## A crystal with a chosen formation energy, picked from crystals that contain calcium

Among 14 crystals that contain calcium, which one has a formation energy of -1.778 eV/atom, within 0.100 eV/atom? r2SCAN calculations in VASP 6.6.1 are run for one candidate at a time.

Known volume per atom, taken from earlier calculations, per candidate:

```
candidate           volume per atom (Å³)
CaSi2 (rutile)                     31.85
Ca3GeO (Pm-3m)                     20.98
CaHfN2 (R-3m)                      12.97
CaSi (Cmcm)                        23.77
NaCaYCu2S4 (P-42m)                 23.60
BaCaGe2H4O8 (I-4)                  11.50
Ca2AuP (Cmcm)                      26.61
CaIn3 (Cu3Au type)                 25.79
Ca2Cu (Pnma)                       28.91
Ca2TiRuO6 (I4/m)                   11.33
Ca2AgO3 (C2/m)                     13.56
CaMn2O4 (I4_1/a)                   11.78
Ca3Ru2O7 (I4/mmm)                  12.32
CaSnO3 (I4/mcm)                    12.60
```

For crystals that contain calcium, volume per atom and formation energy mostly rise together: a larger volume per atom, a higher formation energy. This guides which candidate comes next.

1. First candidate: CaMn2O4, with -2.461 eV/atom.
2. The result is below the target. Ca2AgO3 has a larger volume per atom (13.56 Å³) and is tried next. It gives -2.220 eV/atom.
3. Too low. Next is a crystal with a larger volume per atom, NaCaYCu2S4 at 23.60 Å³. Result: -1.207 eV/atom.
4. The result is above the target. Ca3GeO has a smaller volume per atom (20.98 Å³) and is tried next. It gives -1.745 eV/atom.

This is the one that was looked for, with the target of -1.778 eV/atom met.